We search 11 crystals of two elements for a mean nearest-neighbour distance of 2.6477 Å, allowing 0.0400 Å. One candidate at a time is calculated with PBEsol in VASP. The table below lists the mean atomic mass of every candidate, known beforehand.

```json
[
  {"candidate": "Fe5Ni3", "structure": "C2", "mean atomic mass (u)": 56.9},
  {"candidate": "WO3", "structure": "Cmcm", "mean atomic mass (u)": 58.0},
  {"candidate": "MgRh", "structure": "CsCl type", "mean atomic mass (u)": 63.6},
  {"candidate": "Fe7Ni", "structure": "P-6m2", "mean atomic mass (u)": 56.2},
  {"candidate": "Fe7Co", "structure": "Im-3m", "mean atomic mass (u)": 56.2},
  {"candidate": "SrCa", "structure": "Pmmm", "mean atomic mass (u)": 63.8},
  {"candidate": "Al4Cu3", "structure": "C2/m", "mean atomic mass (u)": 42.7},
  {"candidate": "MoO2", "structure": "Fd-3m", "mean atomic mass (u)": 42.6},
  {"candidate": "ReP2", "structure": "P6_3/mmc", "mean atomic mass (u)": 82.7},
  {"candidate": "GdMn2", "structure": "cubic Laves", "mean atomic mass (u)": 89.0},
  {"candidate": "MgBi", "structure": "WC type", "mean atomic mass (u)": 116.6}
]
```

The choice of candidate rests on a trend from earlier results for crystals of two elements. Those with a higher mean atomic mass mostly show a larger mean nearest-neighbour distance. For the first candidate, WO3, the result is 1.8211 Å. The value falls short of the target. A crystal with a higher mean atomic mass is next, GdMn2 with 89.0 u, and it gives 2.6656 Å. The search ends with GdMn2, whose value of 2.6656 Å meets the target of 2.6477 Å.